Our aim was to tune the biaxial strain in the (0001) plane until the density of states near the Fermi level of Y (hcp) came within 0.005 states/eV per atom of 1.901 states/eV per atom. All runs were done in CP2K 2026.2 with PBE. Only the settings -1.2, 0, +1.2 and +2.4 % were possible for the runs.

The first run, at 0 %, gives 1.971 states/eV per atom.

The result is too high. With only one point the direction is unclear, so we checked +2.4 % as well: 1.903 states/eV per atom.

We stopped here, since this result is within the tolerance. In total the search took two runs.